Which strain along [100] under uniaxial stress gives Ba2HfTiO6 (P4/mmm) a density of 7.414 g/cm³? We accept results within 0.007 g/cm³. The calculations use VASP with AM05. The choice is limited to -3.6, -2.4, -1.2 and 0 %. A run at a setting in between is not possible.

Our first calculation is at 0 %. It yields 7.322 g/cm³.

From physics we know that stretching a crystal usually lowers its density. The current value is too low, so we move to -2.4 %. The result is 7.414 g/cm³.

That is within the tolerance, so the search stops here.